Locating a wanted density among crystals of space group C2/m that contain oxygen

We look for the crystal among 11 crystals of space group C2/m that contain oxygen whose density is 4.262 g/cm³, within 0.090 g/cm³, and calculate the density of one candidate at a time with PBEsol in Quantum ESPRESSO.

We already know the mean atomic mass of every candidate and list it below.

| candidate | mean atomic mass (u) |
|---|---|
| Cu2P2O7 | 27.4 |
| Na3Ti2CoO6 | 26.6 |
| Sr6ZnRu2O12 | 46.9 |
| Ti4Pb2O9F2 | 46.3 |
| Na2TaO3 | 45.8 |
| ZnGeO3 | 37.2 |
| HfGa4O8 | 45.0 |
| Y2Si2O7 | 31.5 |
| NaMnO2 | 27.5 |
| NaTi2BiO6 | 42.4 |
| Zr2TiGeO8 | 35.9 |

Among crystals of space group C2/m that contain oxygen, a higher mean atomic mass mostly goes with a higher density, as earlier results show. The search uses this to pick candidates. The first candidate is ZnGeO3, and its density is 5.890 g/cm³. Too high, so we pick a crystal with a lower mean atomic mass. The choice is Na3Ti2CoO6, at 26.6 u, which gives 4.257 g/cm³. The search therefore ends with this crystal, after two runs.